The question addressed here is at which thickness of a film with (11-20) faces the ionisation energy of ZnCdSe2 (P3m1) comes to 5.681 eV within 0.007 eV. Calculations with PBE in GPAW provide the answer. The crystal structures were relaxed beforehand with r2SCAN. Calculations are available only at the settings 6.2, 8.2, 10.3 and 12.4 Å.

The search begins at 8.2 Å, where the result is 5.825 eV.

The value is above the target, but one result cannot show how the setting should change. A second run at 12.4 Å gives 5.684 eV. The result therefore matches the target of 5.681 eV within the tolerance, and no further runs are needed.